The task is to set the strain along [100] under uniaxial stress so that the volume per atom of SiGeSn2O8 (Pmmm) is 10.882 Å³, give or take 0.004 Å³. We use PBE calculations in VASP 6.6.1. The runs are limited to -1.6, -0.8, 0, +0.8 and +1.6 %.

We start at 0 %. The result is 10.837 Å³.

It is known that stretching a crystal usually gives it more volume. The current value is too low, so the next setting was +1.6 %. This run gave 10.882 Å³.

This is within the tolerance, and the search is finished.